## Finding the strain along [0001] under uniaxial stress that gives Be (hcp) a target basal-plane product of resistivity and mean free path

The task is to find the strain along [0001] under uniaxial stress at which Be (hcp) has a basal-plane product of resistivity and mean free path of 18.4 ×10⁻¹⁶ Ω m², to within 0.2 ×10⁻¹⁶ Ω m². The calculations use PBEsol in VASP 6.6.1. Only -2.4, -1.2, 0, +1.2 and +2.4 % can be chosen as settings for a run.

At 0 %, the starting point, the result is 17.2 ×10⁻¹⁶ Ω m². We are below the target and need a second point to find the direction. At −1.2 % the result is 16.4 ×10⁻¹⁶ Ω m². The direction was wrong, so we go to the other side, to +1.2 %, and get 18.5 ×10⁻¹⁶ Ω m². This matches the target of 18.4 ×10⁻¹⁶ Ω m² within the tolerance, so the search stops after three runs.

All the runs above appear in the table below, in the order in which they were performed.

| strain (%) | basal-plane product of resistivity and mean free path (×10⁻¹⁶ Ω m²) |
|---|---|
| 0 | 17.2 |
| −1.2 | 16.4 |
| 1.2 | 18.5 |